This section finds the biaxial strain in the (100) plane that gives Mg3ZnO4 (Pmmm) an electronic permittivity of 3.602. The tolerance is 0.004. PBEsol calculations in VASP are used. The choice of setting is limited to -1, 0, +1 and +2 %.

The search begins at 0 %, which gives 3.628. This lies above the target. A second setting, +1 %, is tried to find the direction. The result is 3.656. A straight line through the last two runs reaches the target at about -0.9 %. The nearest available setting is -1 %. It gives 3.604. The target is met within the tolerance, and the search is complete.